The aim is to find the biaxial strain in the (0001) plane at which NbS (NiAs type) has a density of 6.494 g/cm³ (within 0.010 g/cm³), using r2SCAN calculations carried out with VASP. Only the settings 0, +1, +2 and +3 % were accessible in the calculations.

The first run, at +1 %, gives 6.582 g/cm³. Given that stretching a crystal usually lowers its density, and that the value so far is too high, the next setting is +3 %. It gives 6.422 g/cm³. Next, +2 % is chosen as the available setting nearest to +2.1 %, where a straight line through the last two results meets the target. It gives 6.500 g/cm³. Since this is within the tolerance, no further runs are needed, and the search is complete after three runs.

The table below collects every run from the preceding text, in the order of execution.

```
strain (%),density (g/cm³)
1,6.582
3,6.422
2,6.500
```